# Screening of crystals that contain silicon for a target density of states near the Fermi level

The task is to find, among 11 crystals that contain silicon, one with a density of states near the Fermi level of 0.34 states/eV per atom within 0.02 states/eV per atom. Candidates are calculated one by one with rev-vdW-DF2 in Quantum ESPRESSO 7.5.

The following table lists the volume per atom for every candidate, taken from earlier calculations.

```
candidate,structure,volume per atom (Å³)
Si4GeC5,R3m,11.78
SiPb2C,Pmm2,23.47
BeSiN2,P-6m2,9.58
Si4GeC3,P3m1,13.37
SiPb4C3,P3m1,21.15
TaSiSnC,R3m,16.34
Si4GeC3,R3m,13.32
HfSi3Ge2C2,P3m1,15.11
Si2Ge3C3,P3m1,14.44
CdSiF6,P4/mmm,17.60
CdSiSbCl,P3m1,28.60
```

The search is guided by a trend seen in earlier results for crystals that contain silicon: where the volume per atom is larger, the density of states near the Fermi level is mostly higher as well.

The first candidate is Si2Ge3C3, with a density of states near the Fermi level of 0.19 states/eV per atom. Since the value lies below the target, SiPb4C3 is chosen next for its larger volume per atom of 21.15 Å³. It yields 0.31 states/eV per atom. A straight line through the last two results puts the target at a volume per atom of about 22.83 Å³. Of the crystals left, SiPb2C comes nearest (23.47 Å³) and gives 0.35 states/eV per atom. Its result meets the target of 0.34 states/eV per atom within the tolerance, and the search among the crystals ends.